### Finding the share of Ag replaced by Au at which InAgIN (I2_12_12_1) has the wanted lattice parameter b

The question for InAgIN (I2_12_12_1) is at which share of Ag replaced by Au its lattice parameter b reaches 12.629 Å, within 0.030 Å. We answer it with PET-MAD-S 1.6 calculations in UPET. The setup allows runs at 0, 25, 50, 75 and 100 % only, and nothing in between.

At 100 %, the starting point, the result is 13.045 Å. The first run already used the setting at the end of the range, and its value came out too high. Only settings on one side remain, so the next run used 50 %, which gave 12.770 Å. The last two runs define a straight line that crosses the target at about 24 %. At 25 %, the closest setting we can use, the result is 12.645 Å. The value is within the tolerance, and we stopped the search at this point, after three runs in total.